Goal: a change in volume per atom of −1.4 % (within 0.2 %) for Ga2SeS2 (P-3m1), reached by changing the pressure. Calculations were done with rVV10 in the unnamed plane-wave code. The possible settings were 0.5, 1, 1.5 and 2 GPa, and runs were restricted to these.

The search began at 2 GPa. The result was −4.8 %. After the first run at the end of the range gave too low a value, the only settings left were on one side of it. We ran 1.5 GPa next. The result was −3.7 %. A straight line through the last two runs reached the target at about 0.45 GPa. The nearest available setting was 0.5 GPa, which gave −1.4 %. The run at 0.5 GPa gave −1.4 %, which met the target of −1.4 %. The search took three runs.